We require a crystal, from 10 crystals of space group Pnma, whose formation energy is -1.76 eV/atom (tolerance 0.10 eV/atom). Each candidate is calculated in turn with CP2K at the PBE level. Values of mean nearest-neighbour distance from earlier calculations are available for all candidates and are given here.

```
candidate  mean nearest-neighbour distance (Å)
SrRuO3                                   2.109
TiO2                                     1.838
Al2SnO5                                  1.820
Al2SiO5                                  1.689
TiAl                                     2.734
Li2HIO                                   1.722
VCoSi                                    2.329
CoWSi                                    2.353
CoGe                                     2.354
WPO5                                     1.631
```

Earlier results for crystals of space group Pnma show that those with a larger mean nearest-neighbour distance mostly have a higher formation energy. This guides the choice of candidates.

First candidate: CoGe, giving a formation energy of -0.11 eV/atom. Being too high, this points towards a smaller mean nearest-neighbour distance. The candidate Al2SnO5, with a mean nearest-neighbour distance of 1.820 Å, gives -2.30 eV/atom. From the last two results, a linear estimate puts the target at a mean nearest-neighbour distance of roughly 1.952 Å. Among those left, TiO2 is nearest with 1.838 Å. It yielded -3.02 eV/atom. TiO2 departs from the rule of thumb, its result lying further from the target, so the mean nearest-neighbour distance alone is an imperfect guide. Next comes VCoSi, chosen for its larger mean nearest-neighbour distance of 2.329 Å because the last result was too low, and it yields -0.56 eV/atom. The last two results, joined by a straight line, point to a mean nearest-neighbour distance of about 2.089 Å. SrRuO3, with 2.109 Å, is the closest remaining candidate and gives -1.77 eV/atom. SrRuO3 meets the target with -1.77 eV/atom, after five runs.